My aim is a crystal among 13 crystals that contain gallium with a band gap of 0.561 eV, give or take 0.100 eV. I run LDA calculations in VASP for one candidate after another.

I start from earlier calculations, which give the volume per atom for every candidate:

| candidate | volume per atom (Å³) |
|---|---|
| AlGa4InN6 (Cm) | 11.6 |
| GaInSb2 (P3m1) | 30.7 |
| GaIn2As3 (I-4m2) | 25.6 |
| LiGaSeS (P2/c) | 16.9 |
| LiGaO2 (R-3m) | 8.5 |
| CeGaNi (P-62m) | 16.9 |
| GaAgTe2 (I-42d) | 29.0 |
| Ga3AlN4 (Pm) | 10.9 |
| GaSb2As3 (I-4m2) | 27.2 |
| Ga2SbAs (R3m) | 24.9 |
| GaSe (R3m) | 23.4 |
| YGa3N4 (Pm-3m) | 10.8 |
| AlGa4Bi3P2 (R3m) | 26.1 |

To choose the next candidate, I relied on earlier results for crystals that contain gallium: in these, a larger volume per atom mostly comes with a smaller band gap.

The first calculation, for AlGa4InN6, gives 1.725 eV. Since the result is too high, I moved to LiGaSeS, whose volume per atom is larger at 16.9 Å³. The result is 0.832 eV. The value is above the target. I therefore chose GaSe, with its larger volume per atom of 23.4 Å³, and got 0.772 eV. Above target, so the next candidate is GaIn2As3, with a larger volume per atom of 25.6 Å³. It gives 0.000 eV. From a linear estimate over the last two runs, the volume per atom should be about 24.0 Å³. The closest remaining candidate is Ga2SbAs at 24.9 Å³, which gives 0.000 eV. The search ends here without a match. Going by my results and the rule that guided the search, the wanted crystal should have a volume per atom from 23.4 Å³ to 24.9 Å³. None of the untried candidates lies in that interval. The nearest I came was 0.772 eV, for GaSe.